Screening crystals that contain germanium for a specified band gap

The question considered is which of 13 crystals that contain germanium reaches a band gap of 3.37 eV, with a tolerance of 0.10 eV. The band gap is computed candidate by candidate, with LDA in VASP. Prior to these calculations, all structures had been relaxed using PBE. For every candidate, the mean atomic mass is available in advance, as shown here.

| candidate | mean atomic mass (u) |
|---|---|
| GeO2 (I4/mmm) | 34.88 |
| Si3Ge (P2/m) | 39.22 |
| Ge2SiN4 (Cc) | 32.77 |
| AlInSiGeO7 (P1) | 32.23 |
| Al2SiGeO7 (Cm) | 24.24 |
| ZrSi2Ge4Pb (Pm) | 80.64 |
| In2SiGeO7 (Cm) | 40.21 |
| Ga2SiGeO7 (Cm) | 32.01 |
| PdPtSiGe (Pm) | 100.55 |
| Pd3GeSn2 (R-3m) | 104.88 |
| Ba6SiGeO10 (I-42m) | 60.26 |
| NbSi5Ge3C3 (P3m1) | 40.60 |
| CoPtSiGe (P2_1) | 88.68 |

For crystals that contain germanium, earlier results indicate that mean atomic mass and band gap mostly move in opposite directions. Candidates with a higher mean atomic mass are therefore expected to have a smaller band gap.

The first calculation, for Ba6SiGeO10, yields 2.92 eV. This result is too low. A crystal with a lower mean atomic mass is therefore next. This is In2SiGeO7, with a mean atomic mass of 40.21 u. It gives 2.15 eV. The result for In2SiGeO7 moved away from the target, contrary to the rule of thumb. The mean atomic mass therefore does not determine the outcome alone. Since the result is below target, Al2SiGeO7 is chosen for its lower mean atomic mass of 24.24 u. It gives 3.38 eV. The search therefore ends with this crystal, having required three runs in total.